Finding the pressure that gives ZnSe (zinc blende) a target minimum direct gap

At which pressure does the minimum direct gap of ZnSe (zinc blende) come to 1.29 eV, within 0.01 eV? Calculations with LDA in GPAW answer this. The geometries come from an earlier relaxation with PBEsol. Results are available for 0, 1, 2 and 3 GPa, and nowhere in between.

A first calculation at 0 GPa yields 1.18 eV.
Starting from an end of the range produced a value that was too low, so all remaining candidates lie on one side. Next in line is 2 GPa, with a result of 1.30 eV.
That result is close enough to 1.29 eV, and the search stops after two runs.
Between the runs, an interpolation places exactly 1.29 eV at about 1.83 GPa.